At what biaxial strain in the (001) plane does the electronic permittivity of RbAu (CsCl type) equal 5.218 to within 0.008? This is determined by PBE calculations in VASP 6.6.1. Calculations are available only at the following settings: 0, +0.75, +1.5 and +2.25 %.

At 0 % the calculation yields 5.276. An extreme setting was used first and gave a value above the target. The search is thus confined to the settings on the opposite side, of which +1.5 % is taken next. It yields 5.164. A straight line through the last two runs reaches the target at about +0.78 %. The nearest available setting is +0.75 %, which gives 5.219. With this result the target of 5.218 is reached within the tolerance, and the search stops.